Setting the lattice parameter c of Zn4CdSe2S3 (R3m) by share of S replaced by Te

The lattice parameter c of Zn4CdSe2S3 (R3m) depends on the share of S replaced by Te. Target: 17.3190 Å, tolerance 0.0700 Å. Each run is a Stillinger-Weber calculation in LAMMPS 22 Jul 2025. Results can be obtained only for 0, 16.7, 50, 83.3 and 100 %.

The first run is at 100 %. It gives 17.6062 Å. Run one was made at an extreme setting and came out too high. That leaves settings on one side only. 83.3 % is next, with a result of 17.3549 Å. The target was 17.3190 Å. This result is within the tolerance, so the search stops.